The goal was to find, among 11 crystals of space group R3 that contain oxygen, a crystal with a band gap of 4.9 eV, give or take 0.1 eV. Candidates were calculated one by one with revTPSS in VASP. The calculations started from structures that had already been relaxed with PBEsol.

The known mean atomic mass of the candidates is shown in the following table.

| candidate | mean atomic mass (u) |
|---|---|
| Li2BiPO6 | 35.0 |
| Li2TaNbO6 | 38.4 |
| KNaNb2O6 | 34.4 |
| CdCoSn2O6 | 50.5 |
| Sc3InO6 | 34.6 |
| KLiTaNbO6 | 41.6 |
| YScAl2O6 | 28.4 |
| NaNb2AgO6 | 41.3 |
| Li2BiAsO6 | 39.4 |
| TaNbAg2O6 | 58.6 |
| Li2BiSbO6 | 44.1 |

Previous calculations on crystals of space group R3 that contain oxygen had shown a tendency for the band gap to be smaller when the mean atomic mass was higher. That tendency guided which candidate came next. First came Li2BiSbO6, and its band gap turned out to be 1.9 eV. Since the value was below the target, YScAl2O6 was tried next, with a lower mean atomic mass of 28.4 u. The result was 4.9 eV. This crystal met the target, and the search ended there.